**Search over strain along [001] under uniaxial stress for a target volume per atom in Al3InAs3P (Pm)**

This search looks for the strain along [001] under uniaxial stress at which Al3InAs3P (Pm) has a volume per atom of 23.34 Å³, within 0.01 Å³. Each run uses PBEsol in GPAW. Runs are available only at -2.4, -1.6, -0.8 and 0 %.

Starting at 0 %, the calculation gives 23.43 Å³. The last result was too high. The next setting was chosen on the side indicated by a known effect. That effect is that stretching a crystal usually gives it more volume. With −1.6 %, the value is 23.26 Å³.

The last two runs, joined by a straight line, point to about −0.85 %. The next run is at −0.8 %, the nearest setting. It gives 23.34 Å³. The target of 23.34 Å³ is reached within the tolerance. The search ends here after three runs.